For Si5Ge (Pmma), which pressure gives a maximum zone-centre phonon frequency without LO shift of 413.9 cm⁻¹ within 0.9 cm⁻¹? Calculations with SevenNet-0 in SevenNet 0.13.0 decide. Only the settings 0, 1.5, 3 and 4.5 GPa are available for calculation.

Run 1 (0 GPa): 400.4 cm⁻¹.

Since the first run already sat at an end of the range and came out too low, every remaining candidate lies on one side of it. Next: 1.5 GPa. Result: 408.4 cm⁻¹.

The last two runs, joined by a straight line, put the target near 2.5 GPa. Run at 3 GPa, the closest available: 414.4 cm⁻¹.

This is within the tolerance, and the search ends.